The biaxial strain in the (0001) plane is sought at which Cd6TeSe2S3 (P3m1) has an in-plane stress of −1.222 GPa, within 0.100 GPa, using calculations with SevenNet-l3i5 in SevenNet. Runs could be performed at -1.5, -0.75, +0.75 and +1.5 % and at no other settings.

At −0.75 %, the first run yields −0.571 GPa. The value so far is too high. Since more stretching needs more tensile stress, the next setting is −1.5 %, which gives −1.157 GPa. The result meets the target of −1.222 GPa within the tolerance, so the search stops here.